## Target density for GaInP2 (P3m1): search over strain along [0001] under uniaxial stress

For GaInP2 (P3m1), we look for the strain along [0001] under uniaxial stress at which the density equals 4.485 g/cm³ to within 0.006 g/cm³. Each run uses PET-OMAD-S in UPET. The available runs cover 0, +1.2, +2.4 and +3.6 % and no other settings.

At 0 %, the first result is 4.498 g/cm³. Setting +1.2 % is tried next and gives 4.467 g/cm³. The choice follows from the last result being too high, since stretching a crystal usually lowers its density. Neither 0 % nor +1.2 % meets the tolerance, although the target of 4.485 g/cm³ lies between their results and the two settings are neighbours. The closest result is 4.498 g/cm³, from 0 %. Drawing a straight line between both results gives about +0.5 % for the target.